Finding the biaxial strain in the (0001) plane that gives Ga2AsP (R3m) a chosen density

The goal is to find the biaxial strain in the (0001) plane that gives Ga2AsP (R3m) a density of 4.42 g/cm³, within 0.01 g/cm³. Calculations with PBE in VASP 6.6.1 are used for this. The calculations can only be done at 0, +0.75, +1.5 and +2.25 %.

I started at 0 %. This gives 4.58 g/cm³.

So far the result is too high. Since stretching a crystal usually lowers its density, the next setting should be +1.5 %. The run with +1.5 % gives 4.47 g/cm³.

I drew a straight line through the last two results. It meets the target at about +2.18 %. The nearest setting is +2.25 %, which gives 4.42 g/cm³.

This value is close enough to 4.42 g/cm³. No further runs are needed.

The following table gives each run in the order of calculation.

```
strain (%),density (g/cm³)
0,4.58
1.5,4.47
2.25,4.42
```